Using VASP with G0W0@PBE, we look for the strain along [100] under uniaxial stress at which the minimum direct gap of SiGeO4 (Cmmm) comes to 5.19 eV, to within 0.02 eV. Geometries come from an earlier relaxation with PBE. At settings other than -2.4, -1.2, 0, +1.2 and +2.4 %, no runs can be done.

A first calculation at 0 % returns 5.05 eV. With the value below target and no direction yet known, a run at +2.4 % follows and yields 4.91 eV. Following a straight line through the last two runs leads to about -2.4 %. At -2.4 %, nearest to that, the result is 5.22 eV. The target lies between the results at -2.4 % and 0 %, so -1.2 % is next. It gives 5.13 eV. Neither -2.4 % nor -1.2 % hits the target of 5.19 eV within the tolerance, although the two neighbouring settings bracket it. With 5.22 eV, -2.4 % comes closest. On a straight line between their results, the target falls at about -2.0 %.